Using PBEsol in VASP, we calculate the maximum zone-centre phonon frequency without LO shift of 12 crystals of the CdI2 type one after the other until one of them comes within 8 cm⁻¹ of 287 cm⁻¹. Earlier calculations provide the mean nearest-neighbour distance of every candidate, as summarized in the following table.

```
candidate  mean nearest-neighbour distance (Å)
Ag2Au                                   2.8538
Cu2Au                                   2.5504
Ni2Rh                                   2.4880
Co2Rh                                   2.4670
In2Au                                   2.8166
In2Cu                                   2.6914
PdTe2                                   2.6967
V2C                                     2.0059
Al2Ni                                   2.4540
Cu2Ru                                   2.5422
BaGe2                                   2.8187
CoCu2                                   2.4764
```

In crystals of the CdI2 type, as earlier results show, the maximum zone-centre phonon frequency without LO shift mostly decreases as the mean nearest-neighbour distance becomes larger. This served as our guide in the search. The search begins with Al2Ni. Its maximum zone-centre phonon frequency without LO shift is 361 cm⁻¹. To bring the value down, we take Cu2Au, which has a larger mean nearest-neighbour distance (2.5504 Å). This gives 236 cm⁻¹. A linear estimate from the last two results gives a mean nearest-neighbour distance of about 2.5111 Å. The closest remaining candidate is Ni2Rh, at 2.4880 Å. It gives 282 cm⁻¹. Since this crystal meets the target, we stop here.